### Matching a target volume per atom in ZnSe (zinc blende) by varying the share of Se replaced by O

The target is a volume per atom of 19.99 Å³ for ZnSe (zinc blende), to within 0.60 Å³. Runs with PBE in Quantum ESPRESSO at different values of the share of Se replaced by O are used to locate it. The calculations are restricted to the following settings: 0, 25, 50, 75 and 100 %.

We begin at 0 %, which yields 23.49 Å³. With the first run at the extreme setting and its value too high, there is no room to move outward. The search proceeds with 50 % and obtains 17.19 Å³. Drawing a straight line through the two most recent points gives roughly 28 % for the target. The closest setting we can use is 25 %, and it yields 20.22 Å³. This is within the tolerance, and the search ends with three runs in total.